The task is to find, among 12 crystals of space group R-3m that contain copper, a crystal with a density of states near the Fermi level of 1.35 states/eV per atom to within 0.04 states/eV per atom. Each candidate is calculated in turn with PBEsol in FLEUR MaX-R8.1. Before these calculations, the structures had been relaxed with PBE. The mean atomic mass is already known for every candidate and is listed in the table below.

| candidate | mean atomic mass (u) |
|---|---|
| Co3Cu3Sn2 | 75.61 |
| Cu3Pd3Sn2 | 93.41 |
| CoCu | 61.24 |
| Ni3Cu3Sn2 | 75.52 |
| Co3Ni3Cu2 | 60.00 |
| Sc4Al2CuIr | 61.19 |
| GaCu2Ag4Si | 82.05 |
| MgCuO2 | 29.96 |
| Cu3Au3Sn2 | 127.37 |
| Co2NiCu | 60.03 |
| CuAuO2 | 73.13 |
| AlCu2Ag | 65.49 |

Previous results for crystals of space group R-3m that contain copper suggest that their density of states near the Fermi level mostly falls as the mean atomic mass rises, being lower where the mean atomic mass is higher. This relation guided which candidates were tried.

1. The first calculation, for Co3Cu3Sn2, yields 0.70 states/eV per atom.
2. The result is below the target, so MgCuO2, with a lower mean atomic mass of 29.96 u, is calculated next and gives 1.39 states/eV per atom.

Its value matches the target of 1.35 states/eV per atom within the tolerance, so this crystal is the one the search was looking for.